Which of 8 crystals that contain niobium has a formation energy of -1.6072 eV/atom, within 0.0700 eV/atom? Candidates are calculated one by one with PBE in SIESTA 5.4.2. For each candidate, mean nearest-neighbour distance is already known from earlier calculations:

| candidate | structure | mean nearest-neighbour distance (Å) |
|---|---|---|
| Ti3NbSi2Ge2 | Pmm2 | 2.7079 |
| Nb2RuWO8 | Cmm2 | 2.0007 |
| Ti5NbN6 | P-3m1 | 2.1348 |
| TaNbSb2O10 | Pm | 1.9464 |
| Nb2O5 | I4/mmm | 1.9220 |
| NbCo2 | cubic Laves | 2.5148 |
| Nb2WMoO8 | Cmm2 | 2.0116 |
| TiNbN2 | P4/mmm | 2.1707 |

Among crystals that contain niobium, earlier results link a larger mean nearest-neighbour distance to a higher formation energy in most cases. The search uses this to pick the next candidate. Starting point NbCo2, result -0.1445 eV/atom. The result is above target, so Nb2WMoO8, with a smaller mean nearest-neighbour distance of 2.0116 Å, is next. It gives -2.2401 eV/atom. Line through the last two results: mean nearest-neighbour distance ≈ 2.1636 Å. Nearest candidate left is TiNbN2 at 2.1707 Å. It gives -1.5609 eV/atom. Match found after three runs: this is the crystal that was sought.